This study identifies, by calculation, the biaxial strain in the (001) plane required for the volume per atom of ZnSnAs2 (I-42d) to equal 25.60 Å³ within 0.03 Å³. All runs use HSE06 as implemented in the unnamed plane-wave code. The settings considered here are limited to -1, -0.5, 0, +0.5 and +1 %.

An initial run at -1 % yields 25.24 Å³. The result to date is too low. It is established that stretching a crystal usually gives it more volume, so the search continues with 0 %, for which a value of 25.52 Å³ is obtained. A linear estimate based on the last two runs places the target near +0.29 %. The closest setting available is +0.5 %, which yields 25.65 Å³. No admissible setting is found: 0 % and +0.5 % are neighbouring settings whose results bracket 25.60 Å³, but neither lies within the tolerance. The nearest result, 25.65 Å³, is obtained with +0.5 %, and a straight line between the two results reaches the target at about +0.31 %.